Locating a crystal with a specified electron affinity among films that contain tellurium

The aim is to find, among 11 films that contain tellurium, one with an electron affinity of 4.17 eV within 0.05 eV. Candidates are calculated one by one using PBEsol in CP2K. The geometries used here were obtained from an earlier relaxation with r2SCAN. Each candidate's band gap has already been calculated. The values are summarised in the table below.

| candidate | crystal structure | film | band gap (eV) |
|---|---|---|---|
| Pb6Te5Se(10-10) | P-3m1 | 7.8 Å | 0.6 |
| Bi2TeO2(101) | I4/mmm | 11.4 Å | 0.6 |
| BaMo3Te3(0001) | P6_3/m | 4.6 Å | 0.9 |
| Ge2Sb2Te5(010) | Cm | 6.0 Å | 0.8 |
| SnPbTeSe(11-20) | R3m | 8.8 Å | 0.8 |
| MgCdTe2(11-20) | R3m | 11.4 Å | 1.8 |
| Zn3TeSeS(100) | Imm2 | 4.0 Å | 1.9 |
| MgZnTe2(11-20) | P3m1 | 4.4 Å | 2.9 |
| BaTeO3(001) | P2_1/m | 20.3 Å | 2.6 |
| ZnCd2Hg3Te3S3(010) | Cm | 19.5 Å | 0.1 |
| CdPb4Te5(110) | I4/m | 21.2 Å | 0.4 |

Earlier results for films that contain tellurium show that those with a larger band gap mostly have a smaller electron affinity, and this guides the choice of the next candidate.

The calculation for SnPbTeSe(11-20), the first candidate, yields an electron affinity of 3.77 eV. Too low. The next choice is ZnCd2Hg3Te3S3(010), whose band gap of 0.1 eV is smaller, and it yields 4.97 eV. Too high. The next choice is Pb6Te5Se(10-10), whose band gap of 0.6 eV is larger, and it yields 4.15 eV. As this falls within the tolerance, the search ends with this crystal after three runs.